Target: a Debye temperature of 608 K, within 10 K, among 10 crystals that contain tantalum. Each candidate is calculated in turn with HSE06 in VASP.

For guidance, the table gives the already known mean atomic mass of every candidate.

| candidate | structure | mean atomic mass (u) |
|---|---|---|
| TaAgO3 | cubic perovskite | 67.36 |
| NaTaO3 | cubic perovskite | 50.39 |
| LiTaO3 | cubic perovskite | 47.18 |
| KTaO3 | R-3 | 53.61 |
| TaIrSi | half-Heusler | 133.75 |
| KTaO3 | Cmmm | 53.61 |
| TaIrGe | half-Heusler | 148.60 |
| Ta2O5 | C2/m | 63.13 |
| TaIrSn | half-Heusler | 163.96 |
| KTaO3 | cubic perovskite | 53.61 |

For crystals that contain tantalum, earlier results link a higher mean atomic mass to a lower Debye temperature in most cases. The choice of candidates follows that trend. First up is TaIrGe, at 330 K. Too low. Moving to a lower mean atomic mass, the next candidate is KTaO3 (R-3) (53.61 u), which gives 335 K. The value is below target. A lower mean atomic mass should help, so LiTaO3 (mean atomic mass 47.18 u) was run next and gives 612 K. That matches the target of 608 K, and the search ends after three runs.